Selecting the thickness of a film with (010) faces for a given surface energy in WMo (Pmm2)

The question considered here is which thickness of a film with (010) faces brings the surface energy of WMo (Pmm2) to 3.36 J/m², to within 0.01 J/m². It is answered by calculations in the unnamed code with PBEsol. Runs were possible at 6.7, 11.1, 15.6 and 20 Å only, and the discussion below is confined to these settings.

The first calculation, at 20 Å, gives 3.33 J/m².

With the initial run placed at the end of the range and its result lying below the target, every remaining candidate setting lies on a single side. Of these, 15.6 Å is taken next, and it gives 3.34 J/m².

The value moved towards the target but did not reach it. A calculation further along, at 11.1 Å, gives 3.36 J/m².

This is sufficiently close to the target value of 3.36 J/m², and the search ends here.

In summary, the complete sequence of runs is set out in the following table.

```
thickness (Å)  surface energy (J/m²)
20                              3.33
15.6                            3.34
11.1                            3.36
```